Using PBE in CP2K 2026.2, we calculate the ionisation energy of 12 films with (010) faces one by one until one comes within 0.06 eV of 4.68 eV. All geometries were relaxed with PBEsol beforehand.

For each candidate, the band gap is already known from earlier calculations:

```
candidate         crystal structure    film  band gap (eV)
Cd4Te2SeS(010)                   Cm   8.8 Å          1.477
GaAl3N4(010)                     Cm   4.7 Å          1.887
AlIn2N3(010)                   Imm2  10.2 Å          0.706
Ge3Te2S(010)                     Cm   6.1 Å          0.519
Al2GaAsP2(010)                 Imm2  11.7 Å          1.037
MnCd2S3(010)                   Imm2  12.1 Å          0.801
Sn2Sb2Te4Se(010)                 Cm  12.2 Å          0.318
NaBiS2(010)                    Fdd2   8.7 Å          0.891
Ge5Te3S2(010)                    Cm   4.0 Å          1.449
Pt2TeSe2S(010)                   Cm   3.8 Å          0.573
HfTiO4(010)                  P2_1/m   3.8 Å          4.163
Li4BrCl3(010)                  C2/m   5.5 Å          4.288
```

In earlier results for films with (010) faces, the crystals with a higher ionisation energy were mostly the ones with a larger band gap, so we use the band gap to guide the search. Starting with Al2GaAsP2(010), we get 5.37 eV. That is too high, so we pick a crystal with a smaller band gap next: Sn2Sb2Te4Se(010), whose band gap is 0.318 eV. It gives 4.39 eV. A linear estimate from the last two results points to a band gap of roughly 0.531 eV. The closest remaining candidate is Ge3Te2S(010), at 0.519 eV, which gives 4.64 eV. This crystal meets the target of 4.68 eV within the tolerance, and the search ends.